The task is to find, among 11 films that contain lanthanum, one with a minimum direct gap of 2.959 eV within 0.100 eV. Each candidate is calculated in turn with r2SCAN in VASP 6.6.1. From earlier calculations, the candidates have the mean nearest-neighbour distances shown in the table.

<table>
<tr><th>candidate</th><th>crystal structure</th><th>film</th><th>mean nearest-neighbour distance (Å)</th></tr>
<tr><td>LaOF(0001)</td><td>R-3m</td><td>6.7 Å</td><td>2.42</td></tr>
<tr><td>LaVO4(110)</td><td>I4_1/amd</td><td>5.3 Å</td><td>1.82</td></tr>
<tr><td>NaLaTe2(10-10)</td><td>R-3m</td><td>4.0 Å</td><td>3.02</td></tr>
<tr><td>CaLaAlO4(100)</td><td>I4mm</td><td>9.3 Å</td><td>2.02</td></tr>
<tr><td>LaCO(010)</td><td>C2/m</td><td>7.9 Å</td><td>1.94</td></tr>
<tr><td>LaScAl2O6(100)</td><td>Imm2</td><td>8.0 Å</td><td>1.94</td></tr>
<tr><td>LaCuO2(11-20)</td><td>R-3m</td><td>3.9 Å</td><td>1.90</td></tr>
<tr><td>LaAsTe(010)</td><td>Pnma</td><td>8.3 Å</td><td>2.80</td></tr>
<tr><td>LaAs(001)</td><td>rock salt</td><td>9.3 Å</td><td>3.04</td></tr>
<tr><td>La2ZnNiO6(11-20)</td><td>R-3</td><td>11.0 Å</td><td>1.98</td></tr>
<tr><td>LaCuSeO(100)</td><td>P4/nmm</td><td>8.0 Å</td><td>2.34</td></tr>
</table>

Guide for the choice: in earlier results for films that contain lanthanum, the minimum direct gap is mostly smaller where the mean nearest-neighbour distance is larger. For LaOF(0001), the first candidate, the calculation gives 5.074 eV. Above the target: a larger mean nearest-neighbour distance is needed, and LaAs(001), at 3.04 Å, gives 0.147 eV. Drawing a straight line through the last two results gives a mean nearest-neighbour distance of about 2.69 Å for the target. Next, then, is LaAsTe(010) (2.80 Å), with 0.911 eV. Based on the results so far and the search rule, the mean nearest-neighbour distance of the wanted crystal should lie between 2.42 Å and 2.80 Å. None of the untried candidates has a value there, so the search stops without a result. The closest value, 0.911 eV, belongs to LaAsTe(010).